The strain along [100] under uniaxial stress at which HfSnO4 (Cmmm) reaches a target mean nearest-neighbour distance

Runs with optB88-vdW in CP2K are used to find the strain along [100] under uniaxial stress at which HfSnO4 (Cmmm) has a mean nearest-neighbour distance of 2.078 Å, to within 0.001 Å. Calculations are available only at the following settings: -2.4, -1.2, 0, +1.2 and +2.4 %.

A first calculation at 0 % gives 2.086 Å. The next run uses -2.4 % and gives 2.065 Å. This choice follows from the value so far being too high, since stretching a crystal usually moves its atoms apart. A linear estimate from the last two runs puts the target at about -0.9 %. The closest setting available is -1.2 %, and it gives 2.078 Å. This value is acceptable, being within the tolerance, and the search concludes with three runs in all.